With PBEsol in the unnamed code, the bulk modulus of 11 crystals that contain lead is calculated in turn to find one within 3.00 GPa of 49.71 GPa.

For each candidate, the formation energy is known from earlier calculations:

```
candidate,formation energy (eV/atom)
SnPb3O (Pm-3m),-0.325
La2HfPbO6 (R-3),-2.946
Sn3PbSeS3 (Imma),-0.478
Ba3Hf2PbO9 (P4/mmm),-2.866
CaPb3F8 (Pm-3m),-2.732
SnPb3S4 (Cmmm),-0.536
LiPbBO4 (I-4),-1.720
CdPbAs2 (I-42d),0.072
ZrTiPb2O6 (P4mm),-2.455
La2SnPbO6 (R-3),-2.420
BaPbO2 (R-3m),-1.493
```

The choice is guided by earlier results for crystals that contain lead: where the formation energy is higher, values of bulk modulus are mostly lower.

The first result, for La2SnPbO6, is 93.14 GPa. The value is too high, so Sn3PbSeS3 is tried next for its higher formation energy of -0.478 eV/atom. It gives 59.61 GPa. This is more than the target, which points toward a higher formation energy. CdPbAs2, with 0.072 eV/atom, gives 49.09 GPa. Being close enough to 49.71 GPa, this crystal ends the search.